This section searches 14 films with (110) faces for a crystal with an ionisation energy of 5.14 eV, to within 0.20 eV. Each candidate in turn is calculated in VASP with HSE06. For the structures themselves, a prior relaxation with r2SCAN was used. As a starting point, the band gap of each candidate is taken from earlier calculations and shown in the table.

| candidate | crystal structure | film | band gap (eV) |
|---|---|---|---|
| HgTe(110) | zinc blende | 6.9 Å | 1.373 |
| CuBr(110) | zinc blende | 8.1 Å | 2.892 |
| Mg2Si(110) | antifluorite | 11.2 Å | 0.804 |
| InAgSe2(110) | I-42d | 10.7 Å | 1.877 |
| GeO2(110) | rutile | 15.6 Å | 3.352 |
| ZnSnAs2(110) | I-42d | 4.1 Å | 1.556 |
| ScN(110) | zinc blende | 8.6 Å | 2.294 |
| ZnSnSb2(110) | I-42d | 6.7 Å | 0.276 |
| TiRhAs(110) | half-Heusler | 4.1 Å | 0.954 |
| InCuSe2(110) | I-42d | 6.1 Å | 1.596 |
| PbSe(110) | rock salt | 11.0 Å | 0.594 |
| AlN(110) | rock salt | 4.3 Å | 0.826 |
| NiAsO4(110) | I4_1md | 13.2 Å | 1.269 |
| HgSe(110) | zinc blende | 4.3 Å | 1.881 |

Earlier results for films with (110) faces show that those with a larger band gap mostly have a higher ionisation energy. This trend guides the choice of candidates. We begin with PbSe(110), which gives 4.80 eV. With the last value too low, AlN(110) is taken next, as its band gap (0.826 eV) is larger. The calculation yields 5.11 eV. Here the target of 5.14 eV is met, and the crystal in question has been found after two runs.